Searching crystals of three elements for a specified formation energy

Which of 14 crystals of three elements has a formation energy of -1.783 eV/atom, within 0.100 eV/atom, is determined by calculating the formation energy of one candidate at a time with r2SCAN in VASP. The mean nearest-neighbour distance of each candidate is known from earlier calculations and is listed below.

| candidate | structure | mean nearest-neighbour distance (Å) |
|---|---|---|
| InCuAu2 | P-6m2 | 2.7471 |
| HfSn3O8 | Immm | 2.0650 |
| WSiSn | Cm | 2.6634 |
| K2NiF6 | Fm-3m | 2.0196 |
| CaMg3O4 | Pm-3m | 2.1996 |
| SrPbO3 | cubic perovskite | 2.2943 |
| ZrCo2Sn | Heusler | 2.7117 |
| In6AsN5 | P31m | 2.2011 |
| TaNb4N5 | C2/m | 2.1653 |
| MoSnO5 | Pmc2_1 | 1.8392 |
| Cu2HgCl4 | I-42m | 2.3460 |
| K5NaS3 | P-62m | 2.9594 |
| GeSnS2 | P4/mmm | 2.8089 |
| Be2TeSe | I-42d | 2.3046 |

For crystals of three elements, earlier results indicate that the formation energy is mostly higher where the mean nearest-neighbour distance is larger. This trend is used to select the next candidate.

K2NiF6 is calculated first. Its formation energy is -2.481 eV/atom. This is below the target, so a crystal with a larger mean nearest-neighbour distance is taken next: SrPbO3, with a mean nearest-neighbour distance of 2.2943 Å. It gives -1.843 eV/atom. The result agrees with the target of -1.783 eV/atom within the tolerance, and this crystal is therefore the one that was sought.